### Matching a wanted volume per atom among crystals that contain aluminium

This section looks for one among 12 crystals that contain aluminium with a volume per atom of 10.0 Å³, within 0.6 Å³. Candidates are calculated one at a time with PBE+D4 in CP2K. The following table gives the mean atomic mass of every candidate. This property is known in advance.

\begin{tabular}{lrr}
\hline
candidate & structure & mean atomic mass (u) \\
\hline
Al3Ga3AsN5 & Cm & 36.3 \\
AlB3As4 & Pmm2 & 44.9 \\
Al4Sb2AsP & Pm & 57.2 \\
Sr2AlSbO6 & Fm-3m & 42.0 \\
Al3Ga2As5 & I-4m2 & 59.5 \\
AlPO4 & P6\_3mc & 20.3 \\
AlBAs2 & P-3m1 & 46.9 \\
Al2In2SbAs2P & Pmm2 & 73.3 \\
AlB3N4 & Pmm2 & 14.4 \\
AlB3P4 & Pmm2 & 22.9 \\
AlP & wurtzite & 29.0 \\
AlGaTeSe & P3m1 & 75.8 \\
\hline
\end{tabular}

The choice is guided by earlier results. For crystals that contain aluminium, those with a higher mean atomic mass mostly show a larger volume per atom. The search begins with AlGaTeSe, which gives 27.3 Å³. Since this is too high, AlB3N4 is chosen next. Its mean atomic mass, 14.4 u, is lower. It gives 9.8 Å³. That matches the target. No further crystal needs to be checked.